**Picking one of the crystals of space group Pnma by its formation energy**

The goal is a formation energy of -0.514 eV/atom, within 0.100 eV/atom, among 14 crystals of space group Pnma. The candidates are calculated one by one with PBE+U in VASP 6.6.1. Below is the volume per atom of every candidate as obtained in earlier calculations.

\begin{tabular}{lr}
\hline
candidate & volume per atom (Å³) \\
\hline
SmVO3 & 12.1 \\
NdCoO3 & 11.9 \\
CoNiCuO4 & 10.6 \\
GdCrO3 & 11.7 \\
Gd2SeS2 & 23.7 \\
NaVPbO4 & 16.1 \\
V2TlO4 & 14.2 \\
PrGd2Ru & 28.5 \\
BaGdZn & 33.4 \\
EuGaRh & 21.1 \\
Eu2AlGe3 & 25.1 \\
GdInCu5 & 16.0 \\
EuGaBi4 & 33.5 \\
SmGdSe3 & 25.9 \\
\hline
\end{tabular}

For crystals of space group Pnma, earlier results suggest that the volume per atom and the formation energy mostly rise together, so those with a larger volume per atom tend to have a higher formation energy. This guides the choice. A first calculation for BaGdZn gives a formation energy of -0.019 eV/atom. That is too high, so a crystal with a smaller volume per atom is next: PrGd2Ru, whose volume per atom is 28.5 Å³. It gives -0.195 eV/atom. Drawing a straight line through the two latest results suggests a volume per atom of roughly 19.6 Å³. The closest remaining crystal is EuGaRh, at 21.1 Å³, which yields -0.599 eV/atom. This crystal therefore fulfils the search, which ends after three runs.